I now ask what biaxial strain in the (0001) plane brings the mean nearest-neighbour distance of Al2In (CdI2 type) to 2.883 Å, allowing a tolerance of 0.001 Å. To find out, I carried out a series of PBEsol calculations in GPAW. Calculations are available only at the following settings: -3, -2, -1 and 0 %.

The run at -3 %, with which I began, gives 2.877 Å.

It is known that stretching a crystal usually moves its atoms apart. With the current value too low, this points me towards -2 %, where the result is 2.882 Å.

That is close enough to 2.883 Å, and the search is complete.